# Search among crystals with the rock-salt structure for a wanted density

Calculations with revPBE+D4 (unnamed code) were run on one candidate after the other to find which of 14 crystals with the rock-salt structure has a density of 9.51 g/cm³, with a tolerance of 0.20 g/cm³.

The mean atomic mass is already known for every candidate and is listed below.

```
candidate  mean atomic mass (u)
NaCl                      29.22
PbSe                     143.09
MgO                       20.15
ZrS                       61.64
MnSe                      66.95
GeSe                      75.80
HgS                      116.33
NiO                       37.35
AlN                       20.49
ZrN                       52.62
CdO                       64.20
SnSe                      98.84
SnS                       75.38
ScAs                      59.94
```

Since, for crystals with the rock-salt structure, a higher mean atomic mass has mostly been found together with a higher density, this trend served as a guide for the choice.

First in line is ZrS, yielding 5.91 g/cm³. Since the value is below the target, the next choice is HgS, whose mean atomic mass is higher at 116.33 u. The result is 9.42 g/cm³. This matches 9.51 g/cm³ within the tolerance, and the search ends with this crystal.